Calculations with PBE in CP2K 2026.2 are used to find the pressure at which SnPb4S5 (I4/mmm) has a density of 7.04 g/cm³, to within 0.04 g/cm³. At settings other than 0, 2, 4 and 8 GPa, no runs could be done.

The search begins at 4 GPa, and the result there is 7.25 g/cm³.

Up to this point the value was too high. It is known that pressure raises the density, so the search moved to 2 GPa and obtained 7.02 g/cm³.

This is within the tolerance, so the search ended after two runs.

An interpolation between the runs gives about 2.17 GPa as the setting for exactly 7.04 g/cm³.